At what pressure does the mean nearest-neighbour distance of ZnGaHgSb2 (P2/m) reach 2.744 Å, to within 0.007 Å? This is answered with a series of PBE calculations in VASP 6.6.1. The workflow supports runs at the following settings only: 0, 2, 4 and 8 GPa.

We start at 0 GPa, which gives 2.880 Å. At this point the result is too high. It is known that pressure usually brings the atoms closer together, so the search moves to 2 GPa, obtaining 2.839 Å. A linear estimate from the last two results puts the target at roughly 6.6 GPa, so the next run is at 8 GPa. It gives 2.740 Å. That is within the tolerance of the target value, and no further runs are needed.